The aim is to find the biaxial strain in the (11-20) plane at which Ge3N4 (P6_3/m) has a band gap of 3.230 eV, within 0.030 eV. The runs were made with TASK in VASP. All structures used here had first been relaxed with HSE06. Calculations can be run only at the settings 0, +1, +2 and +3 %, so the answer has to be taken from among these values.

A first run is made at +1 %. It gives 3.405 eV. This lies above the target. To see which way the value moves, a second run is made at 0 %, which gives 3.525 eV.

A linear estimate from the last two results places the target near +2.5 %, so the next run is at +2 %, the closest setting. It gives 3.219 eV. This meets the target of 3.230 eV within the tolerance, and no further runs are needed.